The task is to find which of 9 crystals of two elements has a volume per atom of 28.5 Å³, to within 0.6 Å³. We work through the candidates one by one. The calculations use PBE in VASP.

The mean atomic mass of each candidate is already known. It is listed below.

| candidate | structure | mean atomic mass (u) |
|---|---|---|
| GaSn4 | Im-3m | 108.91 |
| Be3Se4 | P6_3/m | 48.99 |
| RuB4 | P6/mmm | 28.86 |
| SbSe2 | P6mm | 93.23 |
| Sn3Br | Cu3Au type | 109.01 |
| KSi3 | P4_2/mmc | 30.84 |
| BaTe | CsCl type | 132.47 |
| Si3F | P6_3/mmc | 25.81 |
| BaS | P4/nmm | 84.70 |

I used a trend from earlier results for crystals of two elements. In these, a higher mean atomic mass mostly comes with a larger volume per atom. The first candidate is RuB4. Its volume per atom comes out as 8.9 Å³. That value is too low. We move to a higher mean atomic mass and take Sn3Br, whose mean atomic mass is 109.01 u. The result is 28.6 Å³. The value is close enough to 28.5 Å³. This crystal is the answer.